Exercise: find the thickness of a film with (110) faces for which the mean nearest-neighbour distance of Ge2N2O (Cmc2_1) equals 1.7767 Å to within 0.0010 Å. We use PBEsol, as implemented in GPAW 26.7.0. Runs are possible only at the settings 4.9, 9.8, 14.8 and 19.7 Å.

Step 1: run at 14.8 Å. The value is 1.7959 Å.

The result is above the target. To learn which way the value moves, we run at 4.9 Å. This gives 1.7761 Å.

The value matches the target within the tolerance. The search is complete after two runs.